The question here is at which biaxial strain in the (001) plane the density of ZrHfTiRuN4 (P2/m) reaches 9.237 g/cm³, within 0.020 g/cm³, and we answer it with PBEsol calculations in CP2K. Keep in mind, though, that runs are possible at 0, +1.5, +3 and +4.5 % and nowhere in between.

First we try 0 %. That gives 9.382 g/cm³.

The value so far is too high, and since stretching a crystal usually lowers its density, the next setting to try is +3 %, which gives 9.120 g/cm³.

The linear estimate from the last two runs is about +1.7 %. We take +1.5 %, as close as we can get, which gives 9.251 g/cm³.

That is within the tolerance of the target, so the search stops here.